How to set the biaxial strain in the (001) plane so that Ta2Co3IrRu2 (C2/m) reaches a chosen volume per atom

The question is at which biaxial strain in the (001) plane the volume per atom of Ta2Co3IrRu2 (C2/m) reaches 13.10 Å³, within 0.03 Å³. I answered it with PBEsol calculations in VASP 6.6.1. The settings available are -1.5, -0.75, 0, +0.75 and +1.5 %. No other values can be run.

At +0.75 % the result is 13.32 Å³. The value so far is too high. Since stretching a crystal usually gives it more volume, the next setting to try is 0 %, and that gives 13.18 Å³. Drawing a straight line through the last two points puts the target near -0.43 %. The closest setting I can use is -0.75 %, and it gives 13.04 Å³. So the search finishes without a setting that works. The target 13.10 Å³ lies between the values for the adjacent settings -0.75 % and 0 %, and neither is within tolerance. -0.75 % is the nearer of the two at 13.04 Å³. Drawing a straight line between them gives an estimate of about -0.43 %.